The aim was a mean nearest-neighbour distance of 2.6068 Å for PtTeSe (P3m1), within 0.0005 Å, by adjusting the number of layers. All runs were PBE+D3(BJ) calculations in VASP 6.6.1. We can run at 1, 2, 3 and 5 layers, but not at anything in between or beyond those.

To begin with I did a run at 1 layer and got 2.5960 Å. The opening run took the setting at one limit of the range and fell short. Every remaining candidate therefore lay on one side, and 2 layers came next, giving 2.6002 Å.

The change was in the right direction, only too small. The next run, further on at 3 layers, gave 2.6036 Å. Still short of the target, though heading the right way, so I pushed on to 5 layers and got 2.6066 Å. That falls within the tolerance, so no further runs were needed.